Determination of the pressure that yields a prescribed band gap in GaN (P6_3/mmc)

The aim is a band gap of 2.661 eV for GaN (P6_3/mmc), with a tolerance of 0.006 eV. The required pressure is located by a series of GLLB-SC calculations in GPAW 26.7.0. The geometries used here had been obtained beforehand by relaxation with rVV10. The settings considered here are restricted to 0, 1.5, 3, 4.5 and 6 GPa.

Starting at 0 GPa, the calculation gives 2.763 eV. Since the result at the outermost setting already exceeded the target, only settings on one side were left. The calculation was then repeated with 3 GPa, which gave 2.680 eV. Although the value moved toward the target, it did not reach it, and the search is continued at 6 GPa, which gives 2.635 eV. From a straight line through the two most recent results, the target is expected at about 4.3 GPa. The run is made at 4.5 GPa, the nearest available setting, and gives 2.660 eV. This lies within the tolerance, and the search was concluded after four runs.